A target electron affinity in sheets that contain phosphorus

Take 14 sheets that contain phosphorus. We're looking for an electron affinity of 3.803 eV, to within 0.080 eV. We compute one candidate at a time, with HSE06@PBE in GPAW. The structures weren't relaxed with the same method. That was done beforehand with PBE+D3(BJ).

We already know the band gap of each candidate from earlier calculations. Here they are.

| candidate | form | band gap (eV) |
|---|---|---|
| AsPO4 | 2 layers | 5.930 |
| Pd3P2S8 | 3 layers | 2.634 |
| SiGeP2 | single layer | 2.386 |
| AlB3P2N2 | single layer | 2.681 |
| SiP | single layer | 2.574 |
| NbInP2Br2 | single layer | 0.843 |
| AsPS3 | single layer | 3.014 |
| ZnPS3 | single layer | 3.377 |
| SiGe5P6 | 2 layers | 1.344 |
| SnP2S6 | single layer | 2.239 |
| SiGe2P3 | 2 layers | 1.412 |
| ZrP2H2O6 | single layer | 6.421 |
| Al2PCl | 2 layers | 1.246 |
| GeP | single layer | 2.348 |

Here is a useful trend. Among sheets that contain phosphorus, when the band gap is larger, the electron affinity is mostly smaller. Earlier results show this. We follow it.

1. Let's begin with AlB3P2N2. We get 3.260 eV.
2. The value is too low, so we move to a smaller band gap. We take SiGe2P3 (1.412 eV) and get 3.840 eV.

That matches 3.803 eV. This is the one. It took two runs.